# A search among crystals of space group P6_222 for a specified density

The aim is to find, among 10 crystals of space group P6_222, a crystal whose density is 4.9 g/cm³ to within 0.4 g/cm³. Candidates are calculated one after another using PBEsol in VASP.

The mean atomic mass of each candidate is already known and is listed below.

| candidate | mean atomic mass (u) |
|---|---|
| GeS2 | 45.58 |
| NbGe2 | 79.39 |
| WPb2 | 199.41 |
| MoSn2 | 111.12 |
| SiSe2 | 62.01 |
| MoPb2 | 170.12 |
| ZnSe | 72.18 |
| CrPb2 | 155.47 |
| LaPO4 | 38.98 |
| ZnTe | 96.49 |

In earlier results for crystals of space group P6_222, the mean atomic mass and the density mostly rise together, so that a higher mean atomic mass tends to accompany a higher density. This informs the choice of candidate.

1. MoPb2 is calculated first. Its density is 13.1 g/cm³.
2. The result is too high, so a crystal with a lower mean atomic mass is taken next: SiSe2, with a mean atomic mass of 62.01 u. It gives 3.3 g/cm³.
3. A linear estimate places the target at a mean atomic mass of about 79.66 u. The closest remaining choice, NbGe2 with 79.39 u, returns 8.3 g/cm³.
4. The straight line through the two most recent results reaches the target near a mean atomic mass of 67.57 u. ZnSe, with 72.18 u, is the closest candidate left. Its result is 5.9 g/cm³.

For the target of 4.9 g/cm³, the mean atomic mass should lie between 62.01 u and 72.18 u, according to the results obtained and the rule applied throughout the search. No untried candidate falls within that window, and the search therefore ends here without a result. The closest value, 5.9 g/cm³, was found for ZnSe.